Among 9 crystals that contain sodium, we seek a minimum direct gap of 4.092 eV, within 0.100 eV. Each trial is one AM05 calculation in VASP 6.6.1. From earlier calculations, the candidates have the following values of formation energy.

| candidate | formation energy (eV/atom) |
|---|---|
| NaCuCl2 (P4/mmm) | -0.89 |
| Na2AlGaS4 (I-4) | -1.03 |
| Na2LiCuTe2 (P-6m2) | -0.66 |
| Na2LiCuSe2 (P-6m2) | -0.82 |
| KNa2Sb (Heusler) | -0.39 |
| NaBr (rock salt) | -1.59 |
| Na2Mg2CS (P4mm) | -0.15 |
| Na3Tl2Ag3Se4 (Cm) | -0.46 |
| K2Na3Ag3Se4 (Cm) | -0.70 |

For crystals that contain sodium, earlier results show that those with a higher formation energy mostly have a smaller minimum direct gap, so the choice follows formation energy.

First, NaCuCl2. Its minimum direct gap comes out as 1.392 eV. The result is below the target, so we move to a lower formation energy and take NaBr, at -1.59 eV/atom. Result: 4.143 eV. Its value matches 4.092 eV within the tolerance, so this is the crystal looked for.